## Finding the biaxial strain in the (001) plane that gives Sc2GeTe2Se2 (I-4m2) a chosen density

Using UPET with PET-OMat-S, we search for the biaxial strain in the (001) plane giving Sc2GeTe2Se2 (I-4m2) a density of 5.478 g/cm³, within 0.020 g/cm³. Only the settings -3.6, -2.4, -1.2 and 0 % are available for runs.

First, at 0 %: 5.152 g/cm³. It is known that stretching a crystal usually lowers its density. As the current value is too low, the search moves to -1.2 % and obtains 5.259 g/cm³. From a straight line through the two latest results, the target should lie near -3.7 %. The closest setting, -3.6 %, gives 5.485 g/cm³. Since this falls within the tolerance, no further run is needed.